Finding the strain along [001] under uniaxial stress that gives ScNiSb (half-Heusler) a chosen volume per atom

This entry seeks the strain along [001] under uniaxial stress at which ScNiSb (half-Heusler) has a volume per atom of 18.6 Å³. A deviation of 0.1 Å³ is accepted. The runs use PBEsol in VASP 6.6.1. Only the settings -2.4, -1.2, 0, +1.2 and +2.4 % are available for runs.

The first run, at 0 %, gives 18.3 Å³. The value so far is too low. It is known that stretching a crystal usually gives it more volume. The next setting is chosen on the side this points to. That setting is +1.2 %. It gives 18.4 Å³. A linear estimate from the last two runs puts the target near +3.6 %. The run is made at +2.4 %, the closest setting. The result is 18.6 Å³. The result matches the target of 18.6 Å³ within the tolerance. The search stops after three runs.

All runs described above appear in the following table. They are given in the order of execution.

| strain (%) | volume per atom (Å³) |
|---|---|
| 0 | 18.3 |
| 1.2 | 18.4 |
| 2.4 | 18.6 |